# Volume per atom of CdNiSe2 (R3m) as a function of biaxial strain in the (0001) plane

Target for CdNiSe2 (R3m): volume per atom of 24.60 Å³, tolerance 0.03 Å³. The setting varied is biaxial strain in the (0001) plane. Calculations use PBE in SIESTA 5.4.2. Only -0.8, 0, +0.8 and +1.6 % are open for calculation.

At 0 % the result is 24.82 Å³. As stretching a crystal usually gives it more volume, a value that is too high calls for a step toward -0.8 %. That run gives 24.61 Å³. This result is close enough to 24.60 Å³, and the search ends.